## Strain along [001] under uniaxial stress as a means to set the density of La2Zr2O7 (Fd-3m)

This section finds the strain along [001] under uniaxial stress at which La2Zr2O7 (Fd-3m) has a density of 5.96 g/cm³, within 0.01 g/cm³. The runs use PET-MAD-S 1.6 in UPET. Runs are available only at 0, +1.5, +3 and +4.5 %.

The first setting is 0 %. It gives 6.04 g/cm³. The next run uses +3 % and gives 5.96 g/cm³. This choice follows from the last result, which was too high, and from the fact that stretching a crystal usually lowers its density. That is within the tolerance, so no further run is needed.